Searching crystals with the Heusler structure that contain rhodium for a target elastic constant C12

This section searches 8 crystals with the Heusler structure that contain rhodium for an elastic constant C12 of 223 GPa, with a tolerance of 4 GPa. Each candidate is calculated in turn with MACE-MPA-0 using MACE. The table below lists the mean nearest-neighbour distance of every candidate, taken from earlier calculations.

| candidate | mean nearest-neighbour distance (Å) |
|---|---|
| FePd2Rh | 2.69 |
| MnRh2Sn | 2.73 |
| VCd2Rh | 2.83 |
| Zn2RhRu | 2.62 |
| Al2RhRu | 2.60 |
| FeNi2Rh | 2.53 |
| Al2CuRh | 2.59 |
| Fe2CoRh | 2.55 |

For crystals with the Heusler structure that contain rhodium, earlier results indicate that the mean nearest-neighbour distance and the elastic constant C12 mostly move in opposite directions: a larger mean nearest-neighbour distance tends to accompany a smaller value of elastic constant C12. The choice of candidates follows this.

The calculation for FePd2Rh, taken first, yields 203 GPa. Too low a value calls for a smaller mean nearest-neighbour distance, so Zn2RhRu (2.62 Å) follows. It gives 121 GPa. The result for Zn2RhRu moved away from the target, against the rule of thumb, so the mean nearest-neighbour distance does not account for everything. The search continues. Because the result is too low, FeNi2Rh is calculated next. Its mean nearest-neighbour distance of 2.53 Å is smaller, and it yields 220 GPa. This is the crystal that was looked for, and the search ends.